The task is to find which of 8 crystals of two elements has an elastic constant C12 of 210 GPa, give or take 5 GPa. Each candidate is calculated in turn with PBEsol, using the unnamed code.

Previous calculations have established the mean nearest-neighbour distance of every candidate. These values are collected in the following table.

| candidate | structure | mean nearest-neighbour distance (Å) |
|---|---|---|
| BaAl2 | cubic Laves | 3.1378 |
| Si3P4 | P31c | 2.2397 |
| HfAl2 | P6/mmm | 2.6913 |
| PtSn2 | fluorite | 2.7963 |
| NbNi3 | P6_3/mmc | 2.4930 |
| MoB | I4_1/amd | 2.0817 |
| BaCl2 | P-62m | 3.1076 |
| BaGa2 | P4/nmm | 2.9191 |

Previous results for crystals of two elements point to a pattern. Those with a larger mean nearest-neighbour distance tend to have a lower elastic constant C12, and this pattern steers the search.

Starting with HfAl2, we find an elastic constant C12 of 84 GPa. Since the value falls short, the search moves to MoB, whose mean nearest-neighbour distance of 2.0817 Å is smaller. It gives 208 GPa. This result is within the tolerance, and so this crystal is the answer to the search.